## How to search crystals of three elements for a target mean nearest-neighbour distance

Among 11 crystals of three elements, we look for one whose mean nearest-neighbour distance comes to 2.5917 Å, allowing 0.0300 Å either way. We calculate the mean nearest-neighbour distance with PBE in VASP 6.6.1, one crystal at a time. Before we start, it helps to look at the known mean atomic mass of each candidate, listed below.

| candidate | mean atomic mass (u) |
|---|---|
| Zr2HfIn (Heusler) | 119 |
| Fe5Co3Pt2 (P4/mmm) | 85 |
| CoNiSi2 (Pmm2) | 43 |
| Ag3PS3 (R3c) | 64 |
| BaCdSb2 (I4/mmm) | 123 |
| LaTlO3 (cubic perovskite) | 78 |
| TaMoN2 (P-3m1) | 76 |
| LiIn2Cu3 (P-3m1) | 71 |
| Pb6As3P (R-3m) | 150 |
| In3Ni3Sb2 (Pmm2) | 96 |
| Cr2MoO9 (P4/mmm) | 29 |

Earlier results for crystals of three elements show that those with a higher mean atomic mass mostly have a larger mean nearest-neighbour distance as well. We can use this to guide our choice among the candidates.

To begin, we calculate TaMoN2 and obtain a mean nearest-neighbour distance of 2.2079 Å. Too low, so next comes Zr2HfIn with a higher mean atomic mass of 119 u, giving 3.0674 Å. Joining the last two results with a straight line points to a mean atomic mass near 95 u. We choose In3Ni3Sb2, whose mean atomic mass of 96 u is closest, and get 2.6270 Å. From a straight line through the two most recent results, we aim for a mean atomic mass of about 94 u. The nearest candidate left is Fe5Co3Pt2, at 85 u, and the calculation gives 2.5213 Å. The search has now run its course without finding the crystal it was looking for. Based on the results and the rule we followed, the mean atomic mass of that crystal should lie between 85 u and 96 u. The remaining candidates all lie outside this range. For reference, the closest result was that of In3Ni3Sb2, at 2.6270 Å.